In this part I wanted to find out which of 10 crystals that contain cadmium has a Debye temperature of 270.51 K, within 5.00 K. I calculated the Debye temperature for one candidate at a time with PBEsol in the unnamed code.

For each candidate, the volume per atom is known from earlier calculations, as shown in the following table.

| candidate | structure | volume per atom (Å³) |
|---|---|---|
| ZnCdC2N4 | P-3m1 | 11.7 |
| Cd2SeS | R-3m | 20.9 |
| Al2GaCd3Sb3Te3 | Cm | 31.3 |
| CdO | wurtzite | 16.1 |
| MgZnCdO3 | Cm | 13.1 |
| Y4CdAgHg2 | R-3m | 24.3 |
| CdSiAs2 | I-42d | 23.7 |
| Ga2CdO4 | I-4 | 14.3 |
| MgZn3Cd2O6 | P31m | 13.1 |
| MgCdTe2 | P-3m1 | 26.6 |

My choice was guided by a trend in earlier results for crystals that contain cadmium: those with a larger volume per atom mostly have a lower Debye temperature. For MgZnCdO3, the first candidate, I got a Debye temperature of 344.70 K. Because the result was too high, I looked for a larger volume per atom and chose Cd2SeS at 20.9 Å³. I got 272.72 K. That meets the target of 270.51 K within the tolerance, so this is the crystal I wanted, found after two runs.